At what share of Ag replaced by Na does the band gap of CuAgCl2 (P3m1) come to 0.569 eV, within 0.030 eV? I answered this with PBE+rVV10L calculations in VASP. All structures had first been relaxed with PBEsol, and these relaxed structures were then used for the calculations. It should be said that runs could only be carried out at 0, 33.3, 66.7 and 100 %, and no intermediate settings were considered.

A first run was made at 0 %, and the result is 0.351 eV. The first run used the setting at one end of the available range, and the value it gave was too low. This meant that only the settings on one side of it were left to try, so the next run used 66.7 %, which gave 0.802 eV. A linear estimate from the last two runs puts the target at roughly 32 %, so the next run was at 33.3 %, the closest setting available. It gives 0.585 eV. This lies close enough to the target of 0.569 eV, and the search was therefore stopped after three runs.

The runs are set out below in the order they were done.

| share replaced (%) | band gap (eV) |
|---|---|
| 0 | 0.351 |
| 66.7 | 0.802 |
| 33.3 | 0.585 |